## Minimum direct gap of InP (zinc blende) as a function of pressure

At which pressure does the minimum direct gap of InP (zinc blende) come to 1.63 eV, within 0.02 eV? The question is addressed by calculations with G0W0@PBE, carried out in ABINIT 10.8.3. Before these calculations, all structures had been relaxed using PBEsol. Calculations are available only at 0, 2, 4 and 6 GPa, so the question can be answered only for these settings.

The first run, at 2 GPa, gives 1.46 eV.
Too low a value after one run leaves the direction open, so 4 GPa is tried next and gives 1.62 eV.
This lies within the tolerance, and the search ends.